Target ionisation energy of HfIN (single layer): search over biaxial strain in its plane

Sought: the biaxial strain in its plane that gives HfIN (single layer) an ionisation energy of 5.130 eV, within 0.030 eV. All runs were made with PBEsol in GPAW. No settings other than -2, -1, 0, +1 and +2 % were considered in the calculations.

A first run is made at 0 %. It gives 5.011 eV.

This is too low, and the direction cannot be told from one run, so a second run is made at +2 %, giving 5.274 eV.

The last two runs, joined by a straight line, place the target at about +0.9 %. At +1 %, the nearest setting available, 5.146 eV is obtained.

The target 5.130 eV is thereby reached within the tolerance, and no further runs were made.